Finding the pressure for a set lattice parameter c in Al6CuRu2 (C2/m)

At which pressure does the lattice parameter c of Al6CuRu2 (C2/m) come to 9.5274 Å, within 0.0200 Å? Calculations with PET-OMAD-S in UPET answer this. Runs are possible at 0, 2.5, 5 and 10 GPa only.

The search begins at 0 GPa, which yields 9.6787 Å. The current value is too high. It is known that pressure usually shortens the lattice parameters. This points the search to 5 GPa, and the run there gives 9.4274 Å. A straight line through the last two runs reaches the target at about 3.0 GPa. The nearest available setting is 2.5 GPa, and it gives 9.5339 Å. With this result inside the tolerance, the search concludes after three runs.

The following table gives all runs in the order in which they were made.

<table>
<tr><th>pressure (GPa)</th><th>c (Å)</th></tr>
<tr><td>0</td><td>9.6787</td></tr>
<tr><td>5</td><td>9.4274</td></tr>
<tr><td>2.5</td><td>9.5339</td></tr>
</table>